We have 9 films that contain titanium and want one whose density of states near the Fermi level is 0.663 states/eV per atom, give or take 0.020 states/eV per atom. We calculate the density of states near the Fermi level for one candidate after another with PBEsol in the unnamed code. Earlier calculations already give the mean nearest-neighbour distance of each candidate, so we list them here.

```
candidate	crystal structure	film	mean nearest-neighbour distance (Å)
Hf2TiC3(010)	Cmmm	13.5 Å	2.2074
Ti3Al3Cu3Ir(11-20)	–	8 Å, Ti at the surface	2.4609
TiSi2(110)	Fddd	6.2 Å	2.4030
TiAl(010)	C2/m	4.4 Å	2.6401
TiWPC(11-20)	R3m	6.3 Å	2.1610
Ti4Al3(0001)	P6_3/m	9.0 Å	2.7102
TiAl4Mo(001)	C2/m	6.0 Å	2.6635
Ti2CoNi2Si4(11-20)	P3m1	5.8 Å	2.2874
Ti2InC(11-20)	P6_3/mmc	4.7 Å	2.2477
```

Here the mean nearest-neighbour distance helps us. For films that contain titanium, earlier results show that a larger mean nearest-neighbour distance mostly means a higher density of states near the Fermi level, so we pick candidates accordingly.

First up is Ti3Al3Cu3Ir(11-20). It comes out at 0.879 states/eV per atom.

That is too high, so we pick a crystal with a smaller mean nearest-neighbour distance: Ti2CoNi2Si4(11-20), at 2.2874 Å, which gives 0.644 states/eV per atom.

This crystal fits 0.663 states/eV per atom, and the search ends here after two runs.